**Searching among crystals that contain lithium for a given band gap**

Worked exercise: from a list of 13 crystals that contain lithium, identify one with a band gap of 3.2 eV, give or take 0.2 eV. The calculations use PBE in CP2K and are done one by one. The following table lists the formation energy of the candidates, as found in earlier calculations.

```
candidate                  formation energy (eV/atom)
SrLi2Ga2 (I4/mmm)                             -0.2991
LiNiClO6 (P312)                               -0.1919
LiP5 (Pna2_1)                                 -0.2293
LiMgF3 (cubic perovskite)                     -3.0294
Li2TiO3 (C2/m)                                -2.4246
Na2Li2SO (R-3m)                               -1.1114
Li2ScVRh4 (R-3m)                              -0.4966
LiAg3O2 (R-3m)                                -0.5121
Li2C3 (C2/m)                                   0.2627
LiClO4 (Cmcm)                                 -0.3858
LiAgO (R3m)                                   -0.8067
SrLi2Si2 (I4/mmm)                             -0.2935
LiCl (CsCl type)                              -1.5736
```

Among crystals that contain lithium, a higher formation energy has mostly gone with a smaller band gap in earlier results, and this guides which candidate to try.

We begin with Li2ScVRh4, and its band gap is found to be 0.0 eV.

Since the value is too low, we choose Li2TiO3, with a lower formation energy of -2.4246 eV/atom, and obtain 3.1 eV.

This is the crystal we were looking for, so the search ends here.